Finding the biaxial strain in the (100) plane that gives Sr2TiO4 (I4/mmm) a target volume per atom

At which biaxial strain in the (100) plane does the volume per atom of Sr2TiO4 (I4/mmm) reach 13.534 Å³, within 0.030 Å³? We answer this with PBEsol calculations in the unnamed code. Our choice is restricted to -1.5, -0.75, 0, +0.75 and +1.5 %, because these are the only settings at which a run can be done.

We start at −0.75 % and obtain 13.230 Å³. So far the result is too low. We know that stretching a crystal usually gives it more volume, and this tells us which side to move to. The next setting is 0 %, and it gives 13.372 Å³.

From the last two runs, a straight line suggests +0.86 %. We take the nearest available setting, +0.75 %, and obtain 13.517 Å³. With this, we are within the tolerance of the target, and no further runs are needed.